### Adjusting pressure to reach a target phonon-limited electron mobility at 300 K in AlAs (zinc blende)

The question is at which pressure the phonon-limited electron mobility at 300 K of AlAs (zinc blende) reaches 569.9 cm²/(V s), within 10.0 cm²/(V s). We answer it with PBEsol calculations in Quantum ESPRESSO. Mobilities combine HSE06 bands (VASP) with GGA electron–phonon couplings (Quantum ESPRESSO). Only the settings 0, 2, 4 and 8 GPa can be used here, so any value in between has to be judged from these runs.

We start at 0 GPa. This gives 465.7 cm²/(V s). We began at the edge of the range of settings, and the value fell short. The search can only continue on the remaining side, and the next candidate is 2 GPa, giving 507.2 cm²/(V s). A straight line through the last two runs reaches the target at about 5.0 GPa. The nearest available setting is 4 GPa, which gives 538.1 cm²/(V s). The last step went the right way but not far enough. Going further, to 8 GPa, gives 600.0 cm²/(V s). Neither 4 GPa nor 8 GPa gives a result within the tolerance, although the target of 569.9 cm²/(V s) falls between them and no setting lies in between. The nearer one is 8 GPa, with 600.0 cm²/(V s). Linear interpolation suggests the target would be reached at about 6.1 GPa.